**Target density of Li3Bi (P6_3/mmc): scan over strain along [11-20] under uniaxial stress**

At which strain along [11-20] under uniaxial stress does the density of Li3Bi (P6_3/mmc) come to 4.590 g/cm³, within 0.004 g/cm³? Runs with PBEsol in VASP were made to find out. Runs were possible only at the following settings: 0, +0.8, +1.6 and +2.4 %.

The search began at +2.4 %, which gave 4.563 g/cm³. Because stretching a crystal usually lowers its density and the value so far was too low, the setting +1.6 % was tried next. It gave 4.592 g/cm³. The result fell within the tolerance, and no further runs were needed.